# Searching crystals of three elements for a target maximum zone-centre phonon frequency without LO shift

The task is to find which of 16 crystals of three elements has a maximum zone-centre phonon frequency without LO shift of 328.27 cm⁻¹, within 30.00 cm⁻¹. The maximum zone-centre phonon frequency without LO shift is computed with PET-OMat-S in UPET, one candidate at a time. The mean atomic mass is already known for every candidate and is listed below.

| candidate | structure | mean atomic mass (u) |
|---|---|---|
| SmLuTe2 | R-3m | 145.1 |
| Al4NiAu | Cccm | 60.6 |
| FeNi2Pd | Pmm2 | 69.9 |
| V2Cu3Ir3 | P-4m2 | 108.6 |
| HfSiGe2 | P3m1 | 88.0 |
| PdPt2Sn6 | P-3m1 | 134.3 |
| LiPdPt6 | P4/mmm | 160.5 |
| Co2NiPt | Pmmm | 92.9 |
| Zn2FeW | P4/mmm | 92.6 |
| SrCdGe | P-6m2 | 90.9 |
| HfTa2N3 | P2/m | 97.1 |
| HfTaC2 | P4/mmm | 95.9 |
| Ge2SnN4 | Pm | 45.7 |
| Li2IrO3 | C2/m | 42.3 |
| Co3Ni5B4 | Amm2 | 42.8 |
| GdYN2 | P4/mmm | 68.5 |

In earlier results for crystals of three elements, candidates with a higher mean atomic mass mostly showed a lower maximum zone-centre phonon frequency without LO shift. That trend guides the selection here. Run 1: Li2IrO3, giving 859.00 cm⁻¹. That is above the target, so the next candidate should have a higher mean atomic mass: PdPt2Sn6, whose mean atomic mass is 134.3 u. It gives 138.64 cm⁻¹. A straight line through the last two results suggests a mean atomic mass near 110.1 u. V2Cu3Ir3, at 108.6 u, is the nearest remaining candidate and yields 258.52 cm⁻¹. According to a straight line through the two most recent results, the target corresponds to a mean atomic mass of about 93.6 u. The candidate closest to this value is Co2NiPt, with 92.9 u, and it produces 238.34 cm⁻¹. Co2NiPt did not follow the rule of thumb and moved the result away from the target. We continue, keeping in mind that mean atomic mass is not the whole story. To bring the value up toward the target, we try a lower mean atomic mass. HfSiGe2, at 88.0 u, gives 322.67 cm⁻¹. This crystal falls within the tolerance of the target, so the search ends with it.